Calculations with PBE in CP2K were used to establish the biaxial strain in the (001) plane at which Al2O3 (C2/m) attained a band gap of 4.520 eV, with a tolerance of 0.020 eV. The grid of settings comprised -1.6, -0.8, 0, +0.8 and +1.6 % only.

The initial setting was 0 %, giving 4.442 eV.

The value was too low. To establish which way to proceed, a second run was carried out at +0.8 %, with the result 4.345 eV.

A straight line through the last two runs reached the target at about -0.64 %. The nearest available setting was -0.8 %, which gave 4.532 eV.

With 4.532 eV at -0.8 %, the target was reached after three runs.